Consider 11 crystals that contain cadmium. Using PET-MAD-S 1.6+D3(BJ) in UPET, we calculate the bulk modulus candidate by candidate until one reaches 44 GPa within 2 GPa.

From earlier calculations we have the mean nearest-neighbour distance for each candidate. These values are shown below.

| candidate | structure | mean nearest-neighbour distance (Å) |
|---|---|---|
| Zn2Cd3Te3S2 | R3m | 2.559 |
| ZnCdSiS4 | Imma | 2.352 |
| CdHgPCl | R3m | 2.532 |
| ZnCd3Br2Cl6 | P3m1 | 2.624 |
| AlCdAgHgTe4 | I-4 | 2.691 |
| Mg3CdSeS3 | P3m1 | 2.459 |
| Zn2Cd4TeS5 | C2 | 2.439 |
| GaCd2AgS4 | I-42m | 2.374 |
| CdHgSeS | P3m1 | 2.570 |
| Cd8TeSe7 | P3m1 | 2.653 |
| Be2Cd2SeS3 | Pmm2 | 2.295 |

For crystals that contain cadmium, earlier results indicate that mean nearest-neighbour distance and bulk modulus mostly run against each other. A larger mean nearest-neighbour distance tends to mean a smaller value of bulk modulus, and we let this steer the search.

The search opens with ZnCdSiS4, whose bulk modulus is 86 GPa. The value lies above the target, so the next candidate should have a larger mean nearest-neighbour distance. We take Cd8TeSe7, with 2.653 Å, and obtain 48 GPa. A straight line through the last two results puts the target at a mean nearest-neighbour distance of about 2.685 Å. Of the candidates left, AlCdAgHgTe4 comes nearest with 2.691 Å, and it gives 45 GPa. We have therefore found the crystal we were looking for, after three runs in total.